Using PBEsol in Quantum ESPRESSO 7.5, we will calculate the surface energy of 10 films with (110) faces one by one until we find one at 1.23 J/m², allowing a deviation of 0.07 J/m². Here is the mean nearest-neighbour distance of every candidate, taken from earlier calculations:

| candidate | crystal structure | film | mean nearest-neighbour distance (Å) |
|---|---|---|---|
| GaAlN2(110) | P4/mmm | 6.2 Å | 2.04 |
| GaN(110) | zinc blende | 7.9 Å | 1.90 |
| TaCrO4(110) | I4_1md | 7.0 Å | 1.90 |
| BN(110) | zinc blende | 8.9 Å | 1.52 |
| CuCl(110) | zinc blende | 11.2 Å | 2.24 |
| CaSe(110) | rock salt | 8.4 Å | 2.83 |
| VGaS4(110) | Cmcm | 11.3 Å | 2.15 |
| CsKS(110) | half-Heusler | 8.2 Å | 3.24 |
| TaNbC2(110) | P4/mmm | 8.9 Å | 2.13 |
| ReTe2(110) | Pa-3 | 4.6 Å | 2.62 |

What do earlier results for films with (110) faces tell us? Mostly, a larger mean nearest-neighbour distance goes together with a lower surface energy, and we will let this guide the choice. As a first try, ReTe2(110) gives 0.82 J/m². Because the result is too low, we choose CuCl(110), whose mean nearest-neighbour distance of 2.24 Å is smaller. Its result is -0.11 J/m². Here CuCl(110) breaks the rule of thumb, since its result lies further from the target. This shows that mean nearest-neighbour distance is not everything, so we keep searching. Because the result is too low, we choose BN(110), whose mean nearest-neighbour distance of 1.52 Å is smaller. Its result is 3.20 J/m². The value lies above the target. A crystal with a larger mean nearest-neighbour distance is therefore next: VGaS4(110), whose mean nearest-neighbour distance is 2.15 Å. It gives 0.82 J/m². From the last two results, a linear estimate points to a mean nearest-neighbour distance of roughly 2.04 Å. We try GaAlN2(110), whose mean nearest-neighbour distance of 2.04 Å is nearest, and obtain 1.24 J/m². That value is close enough to the target of 1.23 J/m², and this crystal is the one the search was after. It took five runs.